### Search among crystals of space group P4/mmm that contain oxygen for a wanted mean nearest-neighbour distance

The search covers 14 crystals of space group P4/mmm that contain oxygen. Sought: a mean nearest-neighbour distance of 2.0549 Å within 0.0200 Å, calculated with LDA in CP2K, one candidate per run. Listed below, the mean atomic mass of every candidate, known beforehand.

```
candidate  mean atomic mass (u)
ZnCdO2                     52.4
GaAgO2                     52.4
Mg3ZnO4                    25.3
FePbO2                     73.8
YBi2ClO4                   75.8
Ca6GeSnO2                  46.4
InAgO2                     63.7
MgO                        20.2
TiSn3O6                    50.0
Ca2TiVO6                   27.5
AlAgO2                     41.7
LaYGa2O6                   46.3
AlCuO2                     30.6
Ca2Ni2O5                   30.8
```

Among crystals of space group P4/mmm that contain oxygen, those with a higher mean atomic mass have mostly had a larger mean nearest-neighbour distance in earlier results. The choice follows this trend.

1. Starting with AlCuO2, the mean nearest-neighbour distance comes out as 1.9306 Å.
2. Being below the target, this result points to a crystal with a higher mean atomic mass. AlAgO2, whose mean atomic mass is 41.7 u, gives 1.9808 Å.
3. Straight-line estimate: mean atomic mass 58.1 u. Next: InAgO2, at 63.7 u. Result 2.1974 Å.
4. The last two results, joined by a straight line, place the target near a mean atomic mass of 49.2 u. Of the remaining candidates, TiSn3O6 (50.0 u) is closest. Result 2.1012 Å.
5. A straight line through the last two results puts the target at a mean atomic mass of about 43.4 u. Nearest among those left: LaYGa2O6 (46.3 u), giving 2.0575 Å.

That matches the target within tolerance. The search ends with this crystal.